We want to find the share of Sb replaced by As at which GaIn4Sb5 (Imm2) has a lattice parameter a of 4.4232 Å, to within 0.0200 Å. The calculations use PBEsol in GPAW. In this set of calculations, runs are possible at 0, 40, 60, 80 and 100 % and nowhere in between.

At 0 %, the first result is 4.5530 Å. We started at the edge of the range and landed too high. From here the search can only go one way, so we try 40 %. This gives 4.4313 Å. That is within the tolerance, so the search ends here after two runs.